Density of SrO (rock salt) as a function of share of Sr replaced by Pb

Below, the share of Sr replaced by Pb is varied for SrO (rock salt) until its density lies within 0.30 g/cm³ of 9.18 g/cm³. The calculations were done in the unnamed plane-wave code with r2SCAN. Keep in mind that runs exist for 0, 25, 50, 75 and 100 % only.

Starting at 100 %, we obtain 10.45 g/cm³. With the first run at the edge of the range and its value too high, there is just one direction left. We continue with 50 % and obtain 7.79 g/cm³. From a linear estimate based on the last two runs, the target should lie at about 76 %. Running at 75 %, the closest available setting, gives 9.14 g/cm³. This is within the tolerance, so the search stops here.

The table below lists every run described above, in the order in which it was made.

| share replaced (%) | density (g/cm³) |
|---|---|
| 100 | 10.45 |
| 50 | 7.79 |
| 75 | 9.14 |